**Films that contain cadmium: a search by electron affinity**

Which of 13 films that contain cadmium has an electron affinity of 3.11 eV, within 0.06 eV? I calculate the electron affinity with PBEsol in VASP, one candidate at a time. Here is the band gap of each candidate, as known from previous calculations.

```
candidate             crystal structure    film  band gap (eV)
CdSnP2(110)                       I-42d   6.3 Å           0.42
CdS(11-20)                     wurtzite   6.2 Å           2.04
Cd3TeSeS(11-20)                    P3m1   4.3 Å           2.01
Cd5TeSeS3(11-20)                    R3m   6.4 Å           1.57
CaCdF4(11-20)                      R-3m   3.8 Å           4.37
MgCd2S3(010)                       Imm2  18.4 Å           1.88
MgCd2HgSe4(010)                      Cm   4.3 Å           1.90
Cd3Hg3TeSe2S3(10-10)               P31m  12.8 Å           0.74
MgZn2CdS4(010)                       Cm   3.9 Å           2.98
Cd5SeS4(11-20)                      R3m   8.3 Å           1.59
Cd4Te2SeS(11-20)                    R3m  11.0 Å           1.18
MgZnCdO3(11-20)                    P3m1   4.6 Å           1.17
Zn2CdSe2S(11-20)                   P3m1   6.0 Å           1.86
```

I choose the candidates using a trend from earlier results: among films that contain cadmium, the electron affinity is mostly smaller where the band gap is larger.

1. I begin the search with Cd3Hg3TeSe2S3(10-10) and obtain 4.79 eV.
2. Since the value is too high, I move to MgZn2CdS4(010), whose band gap is larger at 2.98 eV. The result is 3.37 eV.
3. I need a lower value, so I go to a crystal with a larger band gap. For CaCdF4(11-20), with 4.37 eV, I get 3.10 eV.

It matches the target of 3.11 eV within the tolerance, so this is the crystal I was looking for.